## On the biaxial strain in the (001) plane required for a given strain normal to the plane of ZnSiO3 (Cm)

This problem asks for the biaxial strain in the (001) plane that brings the strain normal to the plane of ZnSiO3 (Cm) to -0.59 %, within 0.10 %. Each run is a PBEsol calculation in VASP. Only the settings -2, -1, +1 and +2 % are available for the runs.

The first run, at +2 %, gives -1.11 %. The result so far is too low, and since a crystal that is stretched in a plane usually gets thinner across it, the setting +1 % is the appropriate next step. It gives -0.60 %. This lies within the tolerance of the target value, and no further runs are needed.